Finding the biaxial strain in the (100) plane that gives Li2FeO3 (Cmc2_1) the wanted mean nearest-neighbour distance

The goal is a mean nearest-neighbour distance of 1.8616 Å for Li2FeO3 (Cmc2_1), with a tolerance of 0.0010 Å, and the setting we vary is the biaxial strain in the (100) plane. Each run is a PET-OMat-S calculation in UPET. The set of possible runs is limited to -1, 0, +1 and +2 %.

Our first setting is 0 %, and it gives 1.8548 Å.

The current value is too low. It is known that stretching a crystal usually moves its atoms apart. Following that, the next setting is +1 %, with a result of 1.8618 Å. That meets the target of 1.8616 Å within the tolerance. The search took two runs in total.